The volume per atom of BaZrO3 (cubic perovskite) as a function of pressure, with a search for a target value

At which pressure does the volume per atom of BaZrO3 (cubic perovskite) reach 14.69 Å³, within 0.04 Å³? I answer this with PBEsol calculations in the unnamed code. Runs were possible only at -2, -1, 0, 0.3, 0.7, 1.5, 3, 5, 7.5 and 10 GPa, so the answer is limited to these settings.

The first run, at 0 GPa, gives 14.61 Å³.

The last result was too low. Since pressure lowers the volume per atom, the target lies toward -2 GPa, and that run gave 14.80 Å³.

The last two runs, joined by a straight line, point to about -0.84 GPa. I take -1 GPa as the nearest setting and obtain 14.70 Å³.

This is within the tolerance, so I stopped after three runs.